**Determination of the biaxial strain in the (0001) plane yielding a specified phonon-limited hole mobility at 300 K normal to the strained plane for ScGaInN3 (P3m1)**

The question is at which biaxial strain in the (0001) plane the phonon-limited hole mobility at 300 K normal to the strained plane of ScGaInN3 (P3m1) comes to 100.2 cm²/(V s), within 1.0 cm²/(V s). It was answered by calculations with PBEsol using Quantum ESPRESSO 7.5. The mobility also draws on other calculations: HSE06 bands from VASP, and GGA electron–phonon couplings from Quantum ESPRESSO. Runs are restricted to the settings 0, +0.75, +1.5 and +2.25 %.

A first run was made at 0 % and gave 105.5 cm²/(V s). Since the first run, at the outermost setting, gave too high a value, only one direction was left open. Accordingly, +1.5 % was examined next, and 90.7 cm²/(V s) was obtained. According to a straight line through the two latest results, the target lies at about +0.54 %. At +0.75 %, the nearest possible setting, 100.6 cm²/(V s) was obtained. This lies within the tolerance, and the search was ended after three runs.

The calculations described above are collected in the table that follows, in the order in which they were made.

```
strain (%),phonon-limited hole mobility at 300 K normal to the strained plane (cm²/(V s))
0,105.5
1.5,90.7
0.75,100.6
```